We want the pressure at which the minimum direct gap of H3C4S2NO (P-1) reaches 1.21 eV, within 0.01 eV, and we find it with optB86b-vdW calculations in VASP. We don't relax the structures in these runs. That step uses HSE06+D3, a different method, and happens first. The runs are limited to 0, 0.5, 1 and 1.5 GPa, and nothing in between.

We begin with 1.5 GPa, which gives 1.09 eV.

Starting at an end of the range, we get a value that is too low. That leaves one direction to search in. 1 GPa comes next and gives 1.15 eV.

Fitting a straight line to the last two results, we land at roughly 0.50 GPa. The closest setting is 0.5 GPa, and there we get 1.21 eV.

We now hit 1.21 eV within the tolerance, which finishes the search after three runs.